The aim is to determine the pressure for which Ag (hcp) attains a c-axis Drude plasma energy of 9.10 eV, within a tolerance of 0.01 eV. The calculations are carried out in VASP with PBEsol. Calculations are available only at the following settings: 0, 1.5, 3 and 4.5 GPa.

At 0 GPa, the initial calculation yields 9.07 eV.

At the extreme setting used first, the value was too low. This leaves only the settings on one side to be tried. The run at 3 GPa gives 9.16 eV.

From the last two runs, a linear estimate puts the target at about 1.0 GPa. Of the settings available, 1.5 GPa lies closest, and there the result is 9.10 eV.

The run at 1.5 GPa, giving 9.10 eV, satisfies the target of 9.10 eV. In all, three runs were made.

The following table records every run discussed here, in the sequence of execution.

| pressure (GPa) | c-axis Drude plasma energy (eV) |
|---|---|
| 0 | 9.07 |
| 3 | 9.16 |
| 1.5 | 9.10 |